At which pressure does the effective electron mass of TiSnO3 (Amm2) reach 0.88 mₑ, within 0.01 mₑ? This was determined with r2SCAN calculations in VASP 6.6.1. Only the settings 0, 2.5, 5 and 10 GPa were accessible in the calculations.

A value of 1.11 mₑ is obtained in the first run, at 0 GPa. Here the opening run sat at a limit of the range and came out too high. The search therefore turns to the remaining side, where 2.5 GPa gives 1.02 mₑ.

Joining the last two runs by a straight line gives an estimate of about 6.4 GPa, and the closest setting that can be used, 5 GPa, gives 0.96 mₑ. Next, 10 GPa is chosen as the available setting nearest to 8.3 GPa, where a straight line through the last two results meets the target. It gives 0.88 mₑ. That is close enough to 0.88 mₑ, and the search concludes after four runs.